Goal: a refractive index of 2.40 for MgZnS2 (P3m1), within 0.01, by varying the share of Mg replaced by Cd. All runs use PBEsol in VASP 6.6.1. Calculations can be run at 0, 33.3, 66.7 and 100 % and at no other settings.

A first run at 100 % yields 2.49. The value from the first run, made at an end of the range, is too high. The settings left all lie on one side. The next run uses 66.7 % and yields 2.40. The result lies within the tolerance of the target, and the search stops after two runs.